The question is which biaxial strain in the (001) plane brings the maximum zone-centre phonon frequency without LO shift of TiO2 (P4_2/mnm) to 795.90 cm⁻¹, within 1.00 cm⁻¹. Calculations with PBEsol in Quantum ESPRESSO answer it. Runs are available only at -0.5, 0, +0.5 and +1 %.

Starting at +0.5 %, the calculation gives 786.88 cm⁻¹.

Too low. With one run the direction is unknown, so a second run is made at 0 %: 795.97 cm⁻¹.

The target was 795.90 cm⁻¹. This result is within tolerance, and the search stops here.